We set out to find which of 14 crystals that contain indium has a shear modulus of 37 GPa, within 3 GPa, calculating the shear modulus with SevenNet-l3i5 in SevenNet for one candidate at a time. The volume per atom of each candidate is known from earlier calculations and is listed in the table below.

```
candidate      structure  volume per atom (Å³)
In2AsN             P-4m2                  21.5
AlInCu2O4          P-3m1                  12.1
AlGa4InN6             Cm                  12.2
AlIn5Sb2As4         Pmm2                  30.7
Sc5InN6             Cmmm                  11.8
ScInO3               R32                  12.6
Al2In3Sb3As2        Imm2                  31.2
InSb            wurtzite                  36.6
LiIn3P2Te2         P-4m2                  30.0
Al5InSb2As4         C222                  26.9
InNi2Bi           Pmn2_1                  17.7
Al3GaIn2As3N3         Cm                  18.6
BaSrTaInO6         F-43m                  14.5
AlIn4Sb5              Cm                  35.2
```

Among crystals that contain indium, a larger volume per atom has generally gone together with a lower shear modulus in earlier results, so the search was steered accordingly.

For ScInO3, the first candidate, the shear modulus turned out to be 64 GPa. The result was too high. We therefore chose a candidate with a larger volume per atom, In2AsN with 21.5 Å³, and obtained 21 GPa. From a linear estimate based on the last two results we expected the target near a volume per atom of 18.2 Å³, so we took Al3GaIn2As3N3, the closest remaining candidate at 18.6 Å³, and obtained 25 GPa. This is too low, so we turned next to a crystal with a smaller volume per atom, namely BaSrTaInO6, whose volume per atom is 14.5 Å³. It gave 38 GPa. That matches the target of 37 GPa, and the search was complete.